Among 9 films with (010) faces, we look for one whose electron affinity is 2.967 eV, to within 0.070 eV. Each candidate is calculated separately with PBE0@PBE, using GPAW. The crystal structures were not relaxed with the same method. That step had already been done with PBE. For reference, we list the band gap of each candidate. These values come from earlier calculations.

```
candidate         crystal structure                   film  band gap (eV)
AlGa4As5(010)                    Cm                  8.2 Å          2.416
Na2Te(010)                     Pnma                  7.2 Å          3.033
CaF2(010)                         –  8 Å, F at the surface          8.719
BaSeS(010)                       Cc                  9.9 Å          2.946
ZrHfO4(010)                  P2_1/m                  3.6 Å          6.212
Al2Ga2InAs5(010)                 Cm                  4.1 Å          3.086
TaNbO5(010)                      Cm                  3.9 Å          5.372
Ta2O5(010)                     Cmmm                  6.6 Å          4.407
Zn2CdO3(010)                   Imm2                 20.4 Å          2.287
```

In earlier results for films with (010) faces, crystals whose band gap is larger mostly have an electron affinity that is smaller. This gives us a reasonable order in which to try the candidates.

The first candidate is Zn2CdO3(010), and its electron affinity comes out as 5.499 eV. Since the value is too high, the next candidate should have a larger band gap. We take ZrHfO4(010), with 6.212 eV, which gives 1.574 eV. From a linear estimate based on the last two runs, the target should lie at a band gap near 4.819 eV. The closest candidate left is Ta2O5(010), with 4.407 eV. Its result is 2.837 eV. The result is below the target. We therefore choose a candidate with a smaller band gap, namely Al2Ga2InAs5(010) at 3.086 eV, and obtain 3.037 eV. The result lies within the tolerance, which makes this the crystal sought. No further candidates need to be checked.